**Which of the crystals that contain zirconium has the wanted band gap**

The question here is which of 16 crystals that contain zirconium has a band gap of 3.09 eV, within 0.20 eV. The band gap is calculated with RPBE in GPAW 26.7.0, one candidate at a time. Before these calculations, all structures had been relaxed with PBEsol. Before the search, we already know the mean atomic mass of each candidate, as listed below.

| candidate | mean atomic mass (u) |
|---|---|
| Ba2Zr6BCl17 (I4/m) | 55.2 |
| ZrHf2TiO8 (Pmm2) | 52.0 |
| BaZr2SnO6 (P4/mmm) | 53.4 |
| ZrHfSi2O8 (C222) | 37.8 |
| ZrHf3C2N2 (Pm) | 84.8 |
| ZrHfSi2O8 (I-4m2) | 37.8 |
| ZrSnPb2O6 (Amm2) | 72.0 |
| ZrTiPb2O6 (Pmm2) | 64.9 |
| ZrHf3O8 (P-4m2) | 62.9 |
| BaZr2PbO6 (P4/mmm) | 62.3 |
| ZrTiPb2O6 (P4mm) | 64.9 |
| Zr4As4C (I4/mmm) | 75.2 |
| Zr2HfTiO8 (C222) | 44.7 |
| Li2ZrF6 (P-31m) | 24.3 |
| ZrHf3O8 (P-42m) | 62.9 |
| ZrTa2Au (Ama2) | 162.5 |

In earlier results for crystals that contain zirconium, the band gap was mostly smaller when the mean atomic mass was higher. The next candidate is chosen with this in mind. The first candidate is ZrHfSi2O8 (C222), whose band gap comes out at 3.71 eV. The value is too high, which points to a higher mean atomic mass. The next choice, Zr2HfTiO8 at 44.7 u, yields 3.10 eV. This is the crystal we were looking for, and the search ends here.